This search looks for the pressure giving ZrHf2TiO8 (P-4m2) a lattice parameter c of 10.30 Å, with a tolerance of 0.01 Å. Each run is a PBE calculation in VASP 6.6.1. The set-up allows 0, 1.5, 3 and 6 GPa only, so any answer has to come from one of these.

A first calculation at 0 GPa comes out at 10.48 Å. Because pressure usually shortens the lattice parameters, and the current value is too high, 1.5 GPa is the setting to try next. It gives 10.43 Å. By a linear estimate the target sits at about 5.4 GPa, so the next run is at the nearest available setting, 6 GPa. Result: 10.30 Å. Inside the tolerance, so no further runs are needed. Three runs in all.